**BaSrTi2O6 (P4/mmm): density as controlled by biaxial strain in the (100) plane**

The aim is to find the biaxial strain in the (100) plane at which BaSrTi2O6 (P4/mmm) has a density of 5.320 g/cm³ (tolerance 0.020 g/cm³). Calculations were run with PBE in VASP. The available settings are limited to -2.4, -1.2, 0, +1.2 and +2.4 %.

Run 1 is at -1.2 % and gives 5.542 g/cm³. It is known that stretching a crystal usually lowers its density. As the value at this point was too high, 0 % was chosen next and returned 5.456 g/cm³. On a straight-line estimate the target falls at about +1.9 %, so the next run is at the nearest setting, +2.4 %. It gives 5.285 g/cm³. With 0 % and +2.4 % on either side of the target, +1.2 % is chosen in between, yielding 5.371 g/cm³. Between the neighbouring settings +1.2 % and +2.4 % the result passes through 5.320 g/cm³, but no available setting lands within the tolerance. The best is +2.4 %, which gave 5.285 g/cm³. By linear interpolation the target would be reached at about +1.9 %.